We look among 16 tantalum-doped crystals that contain oxygen for a substitution energy of −5.139 eV within 0.300 eV, calculating one candidate after another with PBEsol in VASP.

The table lists the change in volume per atom of every candidate, as known from earlier calculations.

```
candidate	crystal structure	defect	change in volume (%)
BaSrZrTiO6	F-43m	Ta-doped, cell of 40 atoms	1.3
NbO	Pm-3m	Ta-doped, cell of 24 atoms	0.0
W3MoO12	Pmm2	Ta-doped, cell of 32 atoms	0.9
MgTiO3	R3c	Ta-doped, cell of 40 atoms	1.1
BaSrTi2O6	Amm2	Ta-doped, cell of 30 atoms	1.1
ZrNbO4	P-4m2	Ta-doped, cell of 24 atoms	-0.4
Zr2SiGeO8	I-4	Ta-doped, cell of 24 atoms	-1.2
MgMoO4	P2/c	Ta-doped, cell of 24 atoms	1.3
Ba2ZrTiO6	P4mm	Ta-doped, cell of 40 atoms	0.4
OsO2	P4_2/mnm	Ta-doped, cell of 24 atoms	1.4
HfTi3O8	Immm	Ta-doped, cell of 36 atoms	1.3
KNbO3	R3m	Ta-doped, cell of 35 atoms	-0.3
ZrO2	P4_2/nmc	Ta-doped, cell of 24 atoms	-0.7
ZnCdSn2O6	R3	Ta-doped, cell of 40 atoms	0.7
Zr3GeO8	I-42m	Ta-doped, cell of 24 atoms	-0.6
Zr3HfO8	I-42m	Ta-doped, cell of 48 atoms	-0.4
```

Guide: for tantalum-doped crystals that contain oxygen, earlier results show a lower substitution energy mostly where the change in volume per atom is larger.

Ta-doped ZrO2 comes first and yields 3.388 eV. The result is too high. Ta-doped OsO2, with the larger change in volume per atom of 1.4 %, follows and gives −5.231 eV. This is the crystal sought. The search took two runs.